The aim was to find the share of Te replaced by S that brings the mean nearest-neighbour distance of BiSb3Te4Se2 (single layer) to 2.852 Å, within 0.020 Å. The calculations used PET-OMAD-S in UPET 0.3.1. Calculations are available only at 0, 25, 50, 75 and 100 %.

The initial run at 75 % resulted in 2.706 Å. The value was too low, but one run cannot show the direction. We therefore ran a second calculation at 50 % and obtained 2.740 Å. The last run approached the target but did not reach it. The next run, further along at 25 %, yielded 2.866 Å. This meets the tolerance. In total, the search required three runs.